At what share of Ti replaced by Nb would the volume per atom of TiC (rock salt) reach 9.93 Å³, within 0.06 Å³? Calculations with PBEsol in the unnamed code were used to find out. Only a fixed set of settings was available for the simulations: 0, 25, 50, 75 and 100 %.

The first run, at 75 %, gave 10.77 Å³. That was too high, and a single run could not show which way to go, so a second run followed at 50 %. It gave 10.50 Å³. Since the last step had not gone far enough, a run at 25 % followed. It gave 10.21 Å³. A linear estimate from the last two runs put the target near 1 %, so the run was made at 0 %, the closest setting available. It gave 9.89 Å³. The run at 0 % gave 9.89 Å³, close enough to 9.93 Å³, and the search ended after four runs.